At what biaxial strain in the (100) plane does the band gap of Cu3BiS3 (P2_12_12_1) reach 0.458 eV, within 0.010 eV? We answer this with calculations using PBE in VASP. Only the following settings are available for runs: -3.6, -2.4, -1.2 and 0 %.

A first calculation at -1.2 % yields 0.541 eV. The first value lies above the target. To learn which way to move, we add a run at 0 %, giving 0.651 eV. If the value changes linearly, the target lies at about -2.1 %. So we take -2.4 %, the nearest setting, and find 0.452 eV. This meets the target: at -2.4 % the value is 0.452 eV, after three runs.

The runs discussed so far are summarised below, in the sequence in which they were performed.

| strain (%) | band gap (eV) |
|---|---|
| -1.2 | 0.541 |
| 0 | 0.651 |
| -2.4 | 0.452 |